Calculations with PET-OMAD-S in UPET are used to find the share of Zn replaced by Mg at which the lattice parameter b of Zn5HgSe2S4 (Cm) comes to 4.1085 Å, within 0.0100 Å. Only the settings 0, 20, 60, 80 and 100 % are available for runs.

A first run is made at 0 %. It gives 3.8785 Å. The first run used a setting at one end of the available range, and its result was too low. Only settings on one side of it remain, so the next run uses 60 %, which gives 3.9952 Å. The last step went the right way but not far enough, so the next run is at 80 %, further on. It gives 4.0540 Å. A linear estimate from the last two results places the target near 99 %, so the next run is at 100 %, the closest setting. It gives 4.1105 Å. Since this falls within the tolerance, the search is complete after four runs.